## Screening of fluorine-doped crystals for a given change in volume per atom

Which of 12 fluorine-doped crystals has a change in volume per atom of 1.0 %, within 0.1 %? Change in volume per atom is calculated for one candidate at a time with SevenNet-l3i5 in SevenNet. For each candidate, the distance to the site's neighbours from earlier calculations is listed below.

```json
[
  {"candidate": "Ba2LaNbO6", "crystal structure": "C2/m", "defect": "F-doped, cell of 30 atoms", "mean distance to neighbours (Å)": 2.359},
  {"candidate": "PtRuO4", "crystal structure": "Cmmm", "defect": "F-doped, cell of 24 atoms", "mean distance to neighbours (Å)": 2.120},
  {"candidate": "ZrO2", "crystal structure": "P4_2/mnm", "defect": "F-doped, cell of 24 atoms", "mean distance to neighbours (Å)": 2.332},
  {"candidate": "MgZn3O4", "crystal structure": "P3m1", "defect": "F-doped, cell of 32 atoms", "mean distance to neighbours (Å)": 2.208},
  {"candidate": "SiGeO4", "crystal structure": "C2", "defect": "F-doped, cell of 36 atoms", "mean distance to neighbours (Å)": 1.781},
  {"candidate": "La2O3", "crystal structure": "P-3m1", "defect": "F-doped, cell of 30 atoms", "mean distance to neighbours (Å)": 2.514},
  {"candidate": "Li3AsO4", "crystal structure": "Pmn2_1", "defect": "F-doped, cell of 32 atoms", "mean distance to neighbours (Å)": 1.891},
  {"candidate": "AlInO3", "crystal structure": "P6_3/mmc", "defect": "F-doped, cell of 30 atoms", "mean distance to neighbours (Å)": 2.037},
  {"candidate": "SrPd3O4", "crystal structure": "Pm-3n", "defect": "F-doped, cell of 32 atoms", "mean distance to neighbours (Å)": 2.231},
  {"candidate": "Mg3ZnO4", "crystal structure": "Pmm2", "defect": "F-doped, cell of 32 atoms", "mean distance to neighbours (Å)": 2.230},
  {"candidate": "Ta2VO6", "crystal structure": "P4_2/mnm", "defect": "F-doped, cell of 36 atoms", "mean distance to neighbours (Å)": 2.209},
  {"candidate": "Ti3O", "crystal structure": "P-31c", "defect": "F-doped, cell of 48 atoms", "mean distance to neighbours (Å)": 2.162}
]
```

For fluorine-doped crystals, earlier results indicate that the change in volume per atom is mostly smaller where the distance to the site's neighbours is larger. Candidates are selected accordingly. The first candidate is F-doped MgZn3O4. Its change in volume per atom is 1.6 %. Since the value is above the target, F-doped La2O3 is chosen for its larger distance to the site's neighbours (2.514 Å). Result: 0.3 %. Fitting a straight line to the last two points gives a distance to the site's neighbours of about 2.349 Å. F-doped Ba2LaNbO6, at 2.359 Å, is the nearest match left. It yields 0.7 %. A straight line through the last two results puts the target at a distance to the site's neighbours of about 2.243 Å. Of the candidates left, F-doped SrPd3O4 comes nearest, at 2.231 Å, and it gives 1.0 %. With 1.0 %, F-doped SrPd3O4 meets the target of 1.0 % after four runs.